Search among crystals of space group R-3m for a chosen Debye temperature

Question: which of 13 crystals of space group R-3m has a Debye temperature of 143 K, within 30 K? Method: PET-OMAD-S in UPET 0.3.1, one candidate per run. The table below gives the known mean atomic mass of every candidate.

| candidate | mean atomic mass (u) |
|---|---|
| AlIn4Sb4As | 105 |
| Ca2NCl | 32 |
| Bi | 209 |
| NaPt2S3 | 85 |
| NaAg4Sb2 | 100 |
| Mg4GaSb | 48 |
| RbTlO2 | 80 |
| YZrN2 | 52 |
| GaP | 50 |
| Ge2B13 | 19 |
| LiYSe2 | 63 |
| Cu3AgRu4 | 88 |
| Nb2VB6 | 34 |

Earlier data on crystals of space group R-3m link the mean atomic mass to the Debye temperature. A higher mean atomic mass there mostly means a lower Debye temperature. This directs the search.

Starting with GaP gives 389 K. The result is above the target. The next candidate should have a higher mean atomic mass. NaAg4Sb2, at 100 u, gives 160 K. The search ends with this crystal, after two runs. Its result is within the tolerance.